Which of 14 crystals that contain aluminium has a minimum direct gap of 0.46 eV, within 0.07 eV? The minimum direct gap is calculated with PBE+D3(BJ) in GPAW, one candidate at a time. The calculations start from structures already relaxed with PBE. The mean atomic mass of each candidate is already known:

```
candidate              mean atomic mass (u)
Al2B3Sb5 (C2)                         69.52
AlInS3 (R3c)                          47.60
GaAlAs2 (P-4m2)                       61.64
AlInO3 (C2/m)                         37.96
Al6SbAs3P2 (Cm)                       47.53
Al8SbP7 (Cm)                          34.65
AlB5P6 (Cm)                           22.24
AlCuAsBr (I2_12_12_1)                 61.34
Al2Ga3As3P2 (Imm2)                    54.98
Al3GaAs3P (Cm)                        50.80
Al2O3 (C2/m)                          20.39
Al2Ga3InN6 (P3m1)                     38.50
AlInAs2 (P-4m2)                       72.91
Al2Ga4As3P3 (Cm)                      54.21
```

For crystals that contain aluminium, earlier results show that the minimum direct gap is mostly smaller when the mean atomic mass is higher, so the next candidate is chosen with that in mind.

1. The first candidate is AlInS3, and its minimum direct gap comes out as 1.49 eV.
2. Too high, so the search moves to a higher mean atomic mass. GaAlAs2, at 61.64 u, gives 0.92 eV.
3. Since the value is too high, Al2B3Sb5 follows, with its higher mean atomic mass of 69.52 u. The result is 1.30 eV.
4. Against expectation, the value for Al2B3Sb5 moves off target. Other factors besides mean atomic mass play a part, and the search goes on. Since the value is too high, AlInAs2 follows, with its higher mean atomic mass of 72.91 u. The result is 0.42 eV.

This crystal is the one that was looked for, so the search ends here.